Out of 13 silver-doped crystals, we look for one with a change in volume per atom of -0.605 %, within 0.100 %, and compute the change in volume per atom one candidate at a time with MACE-MPA-0 in MACE. We know the distance to the site's neighbours of every candidate from earlier calculations. The table shows them.

```
candidate  crystal structure                      defect  mean distance to neighbours (Å)
YZnGaO4                  R3m  Ag-doped, cell of 28 atoms                           2.2719
ZnTe                wurtzite  Ag-doped, cell of 36 atoms                           2.7819
Ba2TaBiO6                R-3  Ag-doped, cell of 30 atoms                           2.9208
Hf2InC              P6_3/mmc  Ag-doped, cell of 32 atoms                           3.2167
ZnS              zinc blende  Ag-doped, cell of 54 atoms                           2.4923
LaOs4As12               Im-3  Ag-doped, cell of 34 atoms                           2.6085
CaZnO2                  P3m1  Ag-doped, cell of 48 atoms                           2.3661
Si3SnO8                 Pmmm  Ag-doped, cell of 36 atoms                           2.0489
HfSiO4              I4_1/amd  Ag-doped, cell of 36 atoms                           2.3328
Sr2ZnN2               I4/mmm  Ag-doped, cell of 25 atoms                           2.0591
SrCu2O2             I4_1/amd  Ag-doped, cell of 30 atoms                           2.8295
CaMgNi4                F-43m  Ag-doped, cell of 24 atoms                           2.9443
MgZn2O3                 P31m  Ag-doped, cell of 36 atoms                           2.2807
```

If we look at earlier results for silver-doped crystals, a larger distance to the site's neighbours mostly comes with a smaller change in volume per atom. We choose the next candidate with that in mind.

First up is Ag-doped CaZnO2. It comes out at -0.303 %. That lands too high. We choose Ag-doped ZnS, which has a larger distance to the site's neighbours of 2.4923 Å, and get 1.177 %. The result for Ag-doped ZnS moves away from the target, against the rule of thumb, so distance to the site's neighbours is not all that matters. We keep searching. Since we're above the target, we try Ag-doped CaMgNi4, with its larger distance to the site's neighbours of 2.9443 Å. It gives 0.164 %. The result is above the target, so we go for a larger distance to the site's neighbours. With Ag-doped Hf2InC, at 3.2167 Å, we get -0.614 %. This crystal fits -0.605 %, and the search ends here after four runs.